**Films with (100) faces with a specified net spin moment per atom**

Among 14 films with (100) faces, a crystal is sought whose net spin moment per atom is 0.60 μB ± 0.07 μB. Candidates are calculated one by one with PBE in GPAW. Known density of states near the Fermi level of the candidates (earlier calculations):

```
candidate       crystal structure                    film  DOS within 0.2 eV of the Fermi level (states/eV per atom)
NaMnP(100)                 P4/nmm                   9.4 Å                                                       0.53
Zr2TiVSi4(100)                  –   8 Å, V at the surface                                                       0.64
Co2Cu4Ag(100)                C2/m                  15.8 Å                                                       0.76
TiVO4(100)                  I-4m2                   3.8 Å                                                       0.57
NbMnGe4(100)                    –  8 Å, Ge at the surface                                                       0.68
MgMn2Ir(100)                 Ama2                   6.7 Å                                                       1.05
MnP(100)                        –   8 Å, P at the surface                                                       0.68
MnFe6(100)                   C2/m                  13.3 Å                                                       1.05
CaTiBePb2(100)             P4/nmm                   4.5 Å                                                       0.63
CrTeC(100)                 Pmn2_1                   8.5 Å                                                       0.38
MnGaNi2(100)               I4/mmm                   3.8 Å                                                       0.60
Mn3BP2(100)                     –   8 Å, B at the surface                                                       0.67
VO2(100)                   rutile                   4.6 Å                                                       0.42
Co2Cu(100)                   C2/m                   9.0 Å                                                       0.95
```

The choice is guided by earlier results for films with (100) faces, in which a higher density of states near the Fermi level was mostly accompanied by a larger net spin moment per atom.

The first candidate is MnGaNi2(100), with a net spin moment per atom of 1.14 μB.

The result exceeds the target. The next candidate has a lower density of states near the Fermi level: VO2(100) (0.42 states/eV per atom), giving 0.33 μB.

From a straight line through the two latest results, the density of states near the Fermi level sought is about 0.48 states/eV per atom, so NaMnP(100), whose density of states near the Fermi level of 0.53 states/eV per atom is nearest among those remaining, is calculated next. It gives 0.63 μB.

This is the crystal sought. The search is complete after three runs.